Among 14 crystals that contain zirconium, one with a volume per atom of 15.84 Å³ is sought. The tolerance is 0.20 Å³. Candidates are calculated one after another with r2SCAN in VASP.

The candidates and their known mean atomic mass are listed below.

| candidate | mean atomic mass (u) |
|---|---|
| Zr2Nb2CN3 (R-3m) | 52.79 |
| Zr2Nb4C3 (P-3m1) | 65.57 |
| ZrTiSi2N4O2 (P1) | 28.33 |
| Zr3Sn3N8 (R3) | 52.99 |
| SrZr2PbO6 (I-42m) | 57.33 |
| ZrHfH4 (R-3m) | 45.62 |
| ZrSiO4 (I4_1/amd) | 30.55 |
| ZrTi2NbSi8 (Amm2) | 42.05 |
| ZrPt7Si8 (Pm) | 105.09 |
| ZrHfC2 (P4/mmm) | 73.43 |
| ZrNb3C4 (Pmmm) | 52.25 |
| Zr2TaWSi4 (Pm) | 82.45 |
| ZrTa3Si4 (Pm) | 93.30 |
| ZrNbO4 (Pmmn) | 41.35 |

For crystals that contain zirconium, earlier results link mean atomic mass and volume per atom. A higher value of one mostly comes with a higher value of the other. The choice of candidates follows this. Zr2Nb2CN3 is calculated first. It gives 11.63 Å³. The target is higher than this. A higher mean atomic mass is needed. ZrTa3Si4, with 93.30 u, yields 15.71 Å³. This value is close enough to the target. No further crystal is checked.